At which isotropic strain does the volume per atom of AlN (zinc blende) come to 9.88 Å³, within 0.06 Å³? This is found out here by a series of calculations with PBEsol, carried out in the unnamed plane-wave code. Runs are restricted to a fixed set of settings, namely -3, -2.5, -2, -1.5, -1, 0, +0.5, +1, +1.5, +2, +2.5 and +3 %.

At 0 %, the first run gives 10.49 Å³. So far the result is too high. It is known that a stretched lattice has more volume per atom. Accordingly, -2.5 % is tried next, and 9.72 Å³ is obtained. By a linear estimate through the last two points, about -1.98 % would be needed. The run is therefore made at -2 %, the nearest available setting, and gives 9.87 Å³. At -2 %, 9.87 Å³ is obtained, which is close enough to 9.88 Å³. In total, three runs were needed.